Finding the biaxial strain in the (0001) plane that gives MoTeSe (P-6m2) a prescribed mean nearest-neighbour distance

At what biaxial strain in the (0001) plane does the mean nearest-neighbour distance of MoTeSe (P-6m2) come to 2.643 Å? A result within 0.001 Å is accepted, and each run is made with rev-vdW-DF2 in Quantum ESPRESSO. The settings at which a calculation may be performed are restricted to 0, +0.75, +1.5 and +2.25 %.

At +0.75 %, the calculation yields 2.632 Å.

It is known that stretching a crystal usually moves its atoms apart. With the current value too low, the setting is therefore moved to +1.5 %, and 2.637 Å is obtained.

A straight-line estimate from the last two runs gives approximately +2.40 %. The nearest possible setting, +2.25 %, is taken, and a value of 2.643 Å results.

With 2.643 Å at +2.25 %, the result lies within the tolerance, and the search is ended after three runs.